Using PET-MAD-S 1.6 in UPET 0.3.1, candidates from 11 crystals of space group P4/mmm are calculated one after the other until one has a Young's modulus within 9.0 GPa of 440.2 GPa. Earlier calculations already give the volume per atom of every candidate, listed below.

| candidate | volume per atom (Å³) |
|---|---|
| In2SbP | 24.616 |
| ZnSnSeS | 21.729 |
| Al2SbAs | 21.024 |
| AgAu | 17.611 |
| HgGeTeS | 24.668 |
| TiNbC2 | 10.777 |
| Ti3Zn2W | 15.606 |
| Al2PtRu | 13.692 |
| LaH2F | 25.715 |
| Cs2CuBiF6 | 19.304 |
| In2Ru | 21.298 |

Earlier results for crystals of space group P4/mmm show that those with a larger volume per atom mostly have a lower Young's modulus. This guides the choice among the candidates. First candidate: AgAu, with a Young's modulus of 76.2 GPa. Below target, so the next pick is TiNbC2, whose volume per atom, 10.777 Å³, is smaller. Result: 433.9 GPa. After two runs, TiNbC2 hits the target of 440.2 GPa with 433.9 GPa.